The aim is a density of 16.149 g/cm³ for WN (WC type), within 0.030 g/cm³, and the biaxial strain in the (0001) plane needed for it is determined by calculation (PBE, GPAW). Only the settings -1.2, 0, +1.2 and +2.4 % are available for the runs.

A first run was made at +2.4 %, giving 15.453 g/cm³. It is known that stretching a crystal usually lowers its density. As the current value is too low, +1.2 % is chosen for the next run, and a value of 15.686 g/cm³ is obtained. According to a straight line through the last two points, the target lies at about -1.2 %. A run at the nearest setting, -1.2 %, yielded 16.144 g/cm³. This agrees with the target of 16.149 g/cm³ within the tolerance. The search is therefore completed, after three runs.